Finding the pressure at which Ag2Se (Pn-3m) reaches a target mean nearest-neighbour distance

For Ag2Se (Pn-3m), which pressure brings the mean nearest-neighbour distance to 2.375 Å? We accept a result within 0.001 Å. Calculations are done with LDA, using VASP. The setting is limited to a fixed set. It can take 0, 0.5, 1 and 1.5 GPa, and nothing in between.

Starting at 0 GPa gives 2.390 Å. We try 1 GPa next, because the value is too high and pressure usually brings the atoms closer together. The run gives 2.375 Å. This is within the tolerance. The search ends after two runs.